Among 11 crystals of space group P4/mmm, we look for a longitudinal speed of sound of 6.9 km/s within 0.1 km/s, calculating one candidate after another with LDA in the unnamed plane-wave code. For each candidate, the mean nearest-neighbour distance is known from earlier calculations and is shown below.

```
candidate,mean nearest-neighbour distance (Å)
Mn2FeNi,2.3897
Rb2TaNbO6,2.1601
Mn4FeCo3,2.3909
Cs2TaNbO6,2.1985
ScTiN2,2.1425
ZrTiN2,2.1817
SrCaSn2O6,2.1600
ZnFe2Co4Si,2.3748
MnZnS2,2.4447
Na2TaNbO6,2.1170
Sc2GaCo,2.6953
```

In earlier results for crystals of space group P4/mmm, the mean nearest-neighbour distance and the longitudinal speed of sound mostly moved in opposite directions, with a larger mean nearest-neighbour distance matching a lower longitudinal speed of sound. This informs which candidate comes next. Starting with Sc2GaCo, we obtain 5.5 km/s. To raise the value, the next candidate has a smaller mean nearest-neighbour distance. This is Mn4FeCo3 at 2.3909 Å, giving 6.7 km/s. The straight line through the last two results reaches the target at a mean nearest-neighbour distance of about 2.3402 Å. Next is ZnFe2Co4Si, whose mean nearest-neighbour distance of 2.3748 Å is nearest, and the result is 6.6 km/s. The result for ZnFe2Co4Si moved away from the target, against the rule of thumb, so the mean nearest-neighbour distance is not all that counts. The search continues. Since the value is below the target, we turn to Cs2TaNbO6, with a smaller mean nearest-neighbour distance of 2.1985 Å. It returns 6.9 km/s. That meets the target of 6.9 km/s within the tolerance. The search ends here, after four runs.